Our aim is a volume per atom of 34.08 Å³ for Rb4SeS4 (P-43m), within 0.20 Å³, by choosing the share of Rb replaced by K. We find the right setting through MACE-MPA-0 calculations done with MACE. Keep in mind that runs are possible at 0, 25, 50, 75 and 100 % and at no other settings.

At 100 %, the first calculation yields 31.82 Å³. Since the first run sat at an extreme setting and gave too low a value, only one direction is left to search. The next run used 50 %. It gave 34.06 Å³. Since this falls within the tolerance, the search ends after two runs.